## A chosen mean nearest-neighbour distance for HfTi3O8 (C2/m), reached by varying the share of Ti replaced by Zr

We look for the share of Ti replaced by Zr that brings the mean nearest-neighbour distance of HfTi3O8 (C2/m) to 2.10 Å (tolerance 0.01 Å), calculating with SevenNet-l3i5+D3(BJ) in SevenNet 0.13.0. Keep in mind that runs are restricted to 0, 33.3, 66.7 and 100 %.

At 33.3 %, the result is 1.98 Å.

The value is below the target. To see which way the setting acts, we try 0 % and get 1.97 Å.

The direction was wrong. A run on the other side, at 66.7 %, gives 2.02 Å.

The last step helped but fell short, so we go on to 100 %, which gives 2.10 Å.

Close enough to the target of 2.10 Å. The search ends after four runs.